Question: which of 10 crystals of space group P-3m1 has a formation energy of -1.074 eV/atom, within 0.070 eV/atom? The formation energy is calculated for one candidate at a time with PBE+D3(BJ) in Quantum ESPRESSO.

Known values of mean atomic mass for all candidates are given in the following table.

```
candidate  mean atomic mass (u)
InCuI4                    114.3
LaIBr                     115.2
Cd2As2O5                   50.5
Li2Ag4Se3                  75.8
Bi2Se                     165.6
Bi2Te                     181.9
Ca2NCl                     32.4
GaInSeS                    73.9
Ga2TeSe                    86.5
CaLi2SiO4                  18.3
```

Among crystals of space group P-3m1, a higher mean atomic mass has mostly gone with a higher formation energy in earlier results, and the search uses this as a guide.

Run 1: GaInSeS, with -0.537 eV/atom. With the result too high, the search moves to Ca2NCl, whose mean atomic mass is 32.4 u, a lower value. It yields -1.690 eV/atom. On a linear estimate, the target corresponds to a mean atomic mass of about 54.6 u. Running Cd2As2O5, the closest remaining candidate at 50.5 u, gives -0.814 eV/atom. Search status: closed without a match. Based on the results so far and the rule guiding the search, the wanted crystal should have a mean atomic mass between 32.4 u and 50.5 u. None of the untried candidates falls in that range. The closest result was that of Cd2As2O5, at -0.814 eV/atom.